Which strain along [1-100] under uniaxial stress gives ZnS (P6_3mc) a volume per atom of 19.648 Å³, to within 0.005 Å³? Runs with Stillinger-Weber in LAMMPS settle the question. You can run the calculation only at -3, -2, -1 and 0 %.

You start at 0 % and obtain 19.748 Å³. So far the result is too high. We know that stretching a crystal usually gives it more volume. This tells us which side to search, and the next run uses -2 %, which gives 19.672 Å³.

A straight line through the two latest points meets the target at roughly -2.6 %. At -3 %, the nearest setting, the result is 19.651 Å³. With this result the search is complete.